Finding the biaxial strain in the (001) plane that gives Si2GeO6 (C2) a chosen strain normal to the plane

The strain normal to the plane of Si2GeO6 (C2) is to be brought to -0.211 %, within 0.040 %, by choosing the biaxial strain in the (001) plane. r2SCAN calculations in VASP are used. Calculations are available only at -1, -0.5, +0.5 and +1 %.

A first calculation at +1 % yields -0.367 %. The result so far was too low. Since a crystal that is stretched in a plane usually gets thinner across it, the next run used +0.5 %. It gave -0.183 %. The result lies within the tolerance. No further runs were needed. Between the runs, an interpolation puts exactly -0.211 % at about +0.576 %.